Search for a given formation energy among crystals of space group Imm2

The aim is to identify, among 15 crystals of space group Imm2, a crystal whose formation energy is -2.95 eV/atom within 0.10 eV/atom. Calculations with PBE+U in VASP 6.6.1 are performed on one candidate at a time. Each candidate's mean atomic mass has been determined previously and is shown below.

| candidate | mean atomic mass (u) |
|---|---|
| GdFe11W | 73 |
| NaMn2TlF7 | 43 |
| NaLiMn2F7 | 25 |
| VZnFe4O8 | 33 |
| GdFe5Ge7 | 73 |
| CsMnGaO4 | 46 |
| Sr4TiCr2O10 | 39 |
| Nb2VFeO8 | 35 |
| Cs2Ni2As2O7 | 50 |
| RbHfNiO4 | 55 |
| SrCaV4O8 | 33 |
| CsVInO4 | 52 |
| EuAl6InCu5 | 57 |
| La3EuAl14Rh2 | 58 |
| TiMnFe4O8 | 32 |

For crystals of space group Imm2, the mean atomic mass and the formation energy have been found to rise together in most cases, which informs the selection of the next candidate.

Starting with SrCaV4O8, the calculated formation energy amounts to -2.60 eV/atom. Since the value exceeds the target, the search turns to a crystal with a lower mean atomic mass, namely NaLiMn2F7 (25 u). The result is -2.91 eV/atom. This crystal is therefore the one sought, and the search concludes.